SrNi2As2 (I4/mmm): share of Ni replaced by Cu required for a given mean nearest-neighbour distance

Calculations with PBE in VASP were used to find at which share of Ni replaced by Cu the mean nearest-neighbour distance of SrNi2As2 (I4/mmm) came to 2.650 Å, within 0.004 Å. Calculations could be carried out only at 0, 25, 50, 75 and 100 %.

Starting at 0 %, the calculation returned 2.562 Å. At the outermost setting, the first run had returned a value below the target. The search continued on the one remaining side with 50 %, which gave 2.605 Å. The last step had gone the right way but not far enough, so the next run was made further on, at 75 %. It gave 2.608 Å. The direction was right but the step too short, and a run further on, at 100 %, followed, giving 2.651 Å. This was within the tolerance, and the search ended. An interpolation between the runs gave about 99.4 % as the setting for exactly 2.650 Å.